Target: mean nearest-neighbour distance of MgSiO3 (R-3) equal to 1.7834 Å, tolerance 0.0020 Å. Variable: biaxial strain in the (11-20) plane. Method: PET-OMAD-S+D3(BJ). Program: UPET. Runs are available only at the following settings: -3, -1.5, 0, +1.5 and +3 %.

At -1.5 %, the calculated value is 1.7959 Å.

Because stretching a crystal usually moves its atoms apart, and the value obtained so far is too high, the search moves to -3 %. This run gives 1.7838 Å. This is within the tolerance, and the search ends.